Task: among 14 crystals of space group P-4m2, find one with a band gap of 3.91 eV, within 0.10 eV. Method: HSE06@PBE. Program: GPAW. One candidate per run. The structures used here come from a relaxation with PBEsol. That step came first. For every candidate, the mean atomic mass is known in advance. It is listed below.

| candidate | mean atomic mass (u) |
|---|---|
| HfSn3O8 | 55.22 |
| RbCaInP2 | 60.46 |
| ZrHf3S8 | 73.60 |
| Rb2Ge2Br3Cl3 | 66.23 |
| SiC3 | 16.03 |
| CsMgAgSe2 | 84.61 |
| Cs2Pb2I3Cl3 | 116.73 |
| Li12MoTeN8 | 19.04 |
| MgZnTe2 | 86.22 |
| LaNbO4 | 49.30 |
| Al2Ga2SbAs3 | 67.49 |
| GeSn3O8 | 46.40 |
| Zr3HfO8 | 48.35 |
| YGaN2 | 46.66 |

For crystals of space group P-4m2, earlier results link mean atomic mass and band gap. A higher mean atomic mass mostly comes with a smaller band gap. The choice below follows this. The first candidate, GeSn3O8, gives 3.67 eV. This is too low. The next choice is Li12MoTeN8, whose mean atomic mass is lower, at 19.04 u. It gives 3.88 eV. It meets the target of 3.91 eV within the tolerance. The search stops after two runs.